Setting the band gap of SrSnO3 (Imma) by varying the pressure

The question is which pressure gives SrSnO3 (Imma) a band gap of 2.024 eV, with a tolerance of 0.030 eV. PBEsol calculations in GPAW settle it. Only the settings 0, 2.5, 5, 7.5 and 10 GPa are available for calculation, and no values in between can be run.

First, 0 GPa: the run gives 1.881 eV.

The first run used the setting at one end of the range, and its result was too low. Only settings on one side remain, so the next run used 5 GPa, which gave 2.179 eV.

A straight line through the last two runs reaches the target at about 2.4 GPa. The nearest available setting, 2.5 GPa, gives 2.033 eV.

That result is within the tolerance, and the search stops after three runs.